### Finding the share of Mg replaced by Zn at which MgO (rock salt) reaches the wanted mean nearest-neighbour distance

For MgO (rock salt), I look for the share of Mg replaced by Zn at which the mean nearest-neighbour distance comes to 2.1386 Å, within 0.0020 Å, using PBE in the unnamed plane-wave code. I can run the calculations at 0, 25, 50, 75 and 100 % and at no other settings.

The first run, at 75 %, gives 2.1566 Å. That is too high, and one run does not tell me which way to go, so I make a second run at 100 %. It gives 2.1650 Å.

A straight line through the last two runs reaches the target at about 21 %. The nearest setting available is 25 %, and it gives 2.1377 Å. That is within the tolerance, and the search stops here.